Tuning the shear modulus of PtAs2 (Pa-3) through the share of Pt replaced by Pd

This search looks for the share of Pt replaced by Pd that gives PtAs2 (Pa-3) a shear modulus of 82.79 GPa, within 2.00 GPa. Each run is a calculation with PBEsol in VASP. Runs were possible at a fixed set of values, namely 0, 25, 50, 75 and 100 %.

The search begins at 0 %, which gives 91.45 GPa. The first result, from an end of the range, was too high. All remaining settings lie on one side of it. The next choice is 25 %. That run returns 83.97 GPa. That is within the tolerance, so the search ends here.